We look for the strain along [100] under uniaxial stress at which PbSbS2Br (C2/m) has a band gap of 1.385 eV. A deviation of up to 0.010 eV is accepted. Each run is an r2SCAN+rVV10 calculation with the unnamed code. The list of possible settings is fixed: -1, 0, +1 and +2 %. Runs at other settings are not possible.

The first run, at 0 %, gives 1.404 eV. This is too high. One run does not show which way to go, so we try +1 % next. It gives 1.454 eV. The last step went the wrong way. The next run is on the other side, at -1 %. It gives 1.349 eV. The target of 1.385 eV lies between the results for -1 % and 0 %. These two settings are neighbours. Neither result falls within the tolerance. The nearest is 0 %, at 1.404 eV. A linear estimate puts the matching setting at about -0.3 %.